## Search for a target band gap among crystals that contain indium

The search covers 10 crystals that contain indium, with the goal of a band gap of 0.903 eV to within 0.090 eV. Candidates are calculated one by one with vdW-DF-cx as implemented in SIESTA 5.4.2. The crystal structures were relaxed beforehand with a different method, PBEsol.

Before the search, the mean atomic mass of all candidates is known. The values are given below.

```
candidate,structure,mean atomic mass (u)
ScInN2,Pmma,47
InAlN2,P3m1,42
AlGaIn2O6,R3,42
InPt5P,P4/mmm,160
Mn2GaInNi4,R-3m,66
Sc3In2N5,R-3m,43
AlInTe2,I4/mcm,99
Al4GaInN6,Cm,31
AlGa2In3N6,P31m,50
GaInSb2,R3m,107
```

Earlier results for crystals that contain indium indicate that the mean atomic mass and the band gap mostly move in opposite directions. Candidates with a higher mean atomic mass are therefore expected to have a smaller band gap.

The first candidate is Mn2GaInNi4, whose band gap comes out as 0.000 eV. Since the result is below the target, a crystal with a lower mean atomic mass is chosen next. This is Al4GaInN6, whose mean atomic mass is 31 u, and its result is 2.583 eV. A straight line through the last two results places the target at a mean atomic mass of about 54 u. Of the remaining candidates, AlGa2In3N6 comes nearest, with 50 u, and it gives 0.661 eV. From the last two results, a linear estimate puts the target at a mean atomic mass of about 48 u. The best match among the remaining candidates is ScInN2, with 47 u. It gives 1.043 eV. The search ended without a match. Judging from the results so far and the rule that guided the search, the sought crystal should have a mean atomic mass between 47 u and 50 u, but none of the untried candidates falls in that range. The closest result, 1.043 eV, belonged to ScInN2.